Using PBE in VASP, we searched for the pressure at which the maximum zone-centre phonon frequency without LO shift of Al2GaSbAs2 (I-4m2) equalled 378.80 cm⁻¹ within 2.00 cm⁻¹. Only 0, 2, 4 and 6 GPa were open to calculation, so the answer had to be chosen from among these values.

The search started with a run at 2 GPa, which gave 367.39 cm⁻¹.

As the first value was too low and its trend unknown, a second run was made at 0 GPa, which gave 355.93 cm⁻¹.

Drawing a straight line through the last two results, we estimated the target at about 4.0 GPa. We ran at 4 GPa, the nearest available setting, and obtained 377.95 cm⁻¹.

With the result inside the tolerance around the target of 378.80 cm⁻¹, the search finished after three runs.